Tuning the density of K4ZnSeC (R3m) by biaxial strain in the (0001) plane

The target is a density of 2.39 g/cm³ for K4ZnSeC (R3m), with a tolerance of 0.01 g/cm³. The setting varied is biaxial strain in the (0001) plane, and each point is calculated with PBE in the unnamed code. The accessible settings are limited to -3, -2, -1 and 0 %.

We start at 0 % and obtain 2.31 g/cm³.

The current value is too low. It is known that stretching a crystal usually lowers its density. Accordingly, -2 % comes next and yields 2.39 g/cm³. This is within the tolerance, so the search ends after two runs.